For TiNbC2 (P4/mmm), the question was at which pressure its density would equal 6.410 g/cm³, to within 0.007 g/cm³. Runs with PBE in VASP were made to answer it. Only the settings 0, 1.5, 3 and 4.5 GPa were available for the runs.

A first run was made at 0 GPa and gave 6.359 g/cm³. At this stage the result was too low. It is known that pressure raises the density, so the search moved to 3 GPa. There the value was 6.426 g/cm³. The results at 0 GPa and 3 GPa bracketed the target, and a run at 1.5 GPa, between them, gave 6.393 g/cm³. For 1.5 GPa and 3 GPa, two neighbouring settings, the results enclosed the target of 6.410 g/cm³ without either coming within the tolerance. I therefore recorded 3 GPa as the closest, with 6.426 g/cm³. Along a straight line between the two results, the target was reached at about 2.3 GPa.